This search asks which pressure gives Si2GeC (Cm) a lattice parameter c of 5.98 Å, to within 0.01 Å. Each step is a PBEsol calculation in GPAW. Only the settings 0, 4, 8 and 16 GPa are available for calculation.

The search opens at 0 GPa with a result of 6.12 Å. The current value is too high. It is known that pressure usually shortens the lattice parameters, so the search shifts to 4 GPa and finds 6.10 Å. The last step went the right way but not far enough, so we move on to 16 GPa. It gives 5.98 Å. This one is within the tolerance, and the search finishes.